The aim is the volume per atom at which Ca (bcc) has a pressure of 1.4 GPa, within 0.2 GPa. Runs with revPBE in the unnamed plane-wave code are used to find it. The available settings are limited to 38.684, 40.443, 42.201, 43.96, 45.718, 47.476 and 49.235 Å³.

The first run, at 38.684 Å³, gives 2.5 GPa. It is known that a smaller volume means a higher pressure. The value so far being too high, 40.443 Å³ was chosen next and gave 1.5 GPa. After two runs, the setting 40.443 Å³ gives 1.5 GPa, which meets the target of 1.4 GPa.